### MnSn2 (I4/mcm): biaxial strain in the (100) plane needed for a given density

The biaxial strain in the (100) plane is sought at which the density of MnSn2 (I4/mcm) comes to 8.956 g/cm³, to within 0.020 g/cm³. Runs use PBEsol with VASP. Calculations are available only at -2.25, -1.5, -0.75 and 0 %.

The search begins at -0.75 % with a result of 8.750 g/cm³. The last result is too low. As stretching a crystal usually lowers its density, the next candidate is -1.5 %, whose run gives 8.851 g/cm³. A straight line through the last two runs reaches the target at about -2.28 %. The nearest available setting, -2.25 %, gives 8.952 g/cm³. This satisfies the tolerance. No more settings are tried.

The table that follows lists each run described above, in order.

| strain (%) | density (g/cm³) |
|---|---|
| -0.75 | 8.750 |
| -1.5 | 8.851 |
| -2.25 | 8.952 |